Aim: to find which of 13 crystals of four elements has a band gap of 1.48 eV, within 0.10 eV. The band gap is calculated with M11-L in VASP, one candidate at a time. No relaxation was performed at this stage. The structures had already been relaxed with r2SCAN. Known mean atomic mass of the candidates:

| candidate | mean atomic mass (u) |
|---|---|
| KNaNb2O6 (R3m) | 34 |
| Zn3CdSe2S2 (P3m1) | 66 |
| MgZn2SeS2 (P3m1) | 50 |
| Zn2BeSeS2 (P3m1) | 47 |
| CdHgAs2P2 (C2) | 87 |
| Zn3HgSe2S2 (P3m1) | 77 |
| RbKNb2O6 (R3m) | 41 |
| TiTaMoC3 (P3m1) | 60 |
| KLiNb2O6 (R3m) | 33 |
| Zn2CdSeS2 (P3m1) | 64 |
| MgZn3Se2S2 (P3m1) | 55 |
| KGa2AuTe4 (I-4) | 111 |
| CsKNb2O6 (R3m) | 45 |

The choice is guided by earlier results for crystals of four elements: in most of them, a higher mean atomic mass is accompanied by a smaller band gap.

1. The calculation of Zn3HgSe2S2, as first candidate, yields 1.26 eV.
2. The result falls short of the target. The next candidate therefore has a lower mean atomic mass: Zn2CdSeS2 (64 u), which gives 1.43 eV.

That identifies the crystal in question, and the search stops here.